This entry tracks a search for the biaxial strain in the (001) plane that brings the minimum direct gap of ScHf2TaO8 (I-4) to 3.94 eV, within 0.01 eV, using PBE calculations in CP2K. The geometries used here come from an earlier relaxation with PBEsol, not with the method that produced the tabulated values. Calculations are available only at the following settings: 0, +1, +2 and +3 %.

Starting from 0 %, the first result is 4.04 eV.

The first run sat at one end of the available settings and its value came out too high. That leaves only the settings on one side, so the next run uses +1 %, which gives 3.94 eV.

This is within the tolerance of the target, so the search stops here after two runs.